# A target band gap among crystals that contain zinc

Among 12 crystals that contain zinc, we look for one whose band gap is 1.704 eV, to within 0.090 eV. Each candidate is calculated in turn with PBE, using CP2K 2026.2. All crystal structures were first relaxed with a different method, namely PBEsol, and then used in these calculations. The table below gives the mean atomic mass of each candidate, which is known beforehand.

```
candidate          mean atomic mass (u)
ZnCd4Te5 (Cm)                     115.3
Zn5SnS6 (P3m1)                     53.2
Zn3Ag3GeSn (Pm)                    88.9
ZnS (P6_3/mmc)                     48.7
ZnInAuO4 (R3m)                     63.0
ZnPtF6 (R-3)                       46.8
MgZnAu2Pt8 (Cm)                   170.4
TiZn3NiSiO8 (R3m)                  32.8
K8ZnHgAs2P2 (Pm)                   56.5
ZnCdSi2O6 (R3)                     33.0
MgZn7Te8 (Pm)                      93.9
Zn6TeS5 (P3m1)                     56.7
```

The choice is guided by what earlier results show for crystals that contain zinc: a higher mean atomic mass usually comes with a smaller band gap.

First we calculate Zn6TeS5, which gives 0.204 eV. The value falls short, so we pick TiZn3NiSiO8, whose mean atomic mass is lower at 32.8 u. It yields 1.677 eV. The result meets the target of 1.704 eV within the tolerance, and this crystal is the one sought.